The band gap as a search criterion across crystals of space group Fm-3m that contain fluorine

The goal is a band gap of 2.18 eV, within 0.30 eV. We test 8 crystals of space group Fm-3m that contain fluorine one by one, using PBEsol in VASP. For each candidate, the formation energy is known from earlier calculations. The values are as follows.

| candidate | formation energy (eV/atom) |
|---|---|
| InF3 | -2.01 |
| Rb2NaScF6 | -3.33 |
| Na3CeF6 | -3.00 |
| Na2LiMnF6 | -2.64 |
| YF3 | -3.88 |
| CaZrF6 | -3.86 |
| KNa2ScF6 | -3.09 |
| KNa2IrF6 | -2.05 |

In earlier results for crystals of space group Fm-3m that contain fluorine, a smaller band gap mostly comes with a higher formation energy. Candidates are chosen with this in mind.

We start with Na3CeF6. It gives 0.00 eV. Since this is too low, a crystal with a lower formation energy is taken next: Rb2NaScF6, with a formation energy of -3.33 eV/atom, which gives 7.06 eV. A straight line gives about -3.10 eV/atom for the formation energy. Among the remaining crystals, KNa2ScF6 (-3.09 eV/atom) is nearest. The result is 5.18 eV. We report a negative result. Based on the data and the selection rule, the sought crystal should have a formation energy from -3.09 eV/atom to -3.00 eV/atom. The remaining candidates all lie outside this interval. Na3CeF6 came closest, with 0.00 eV.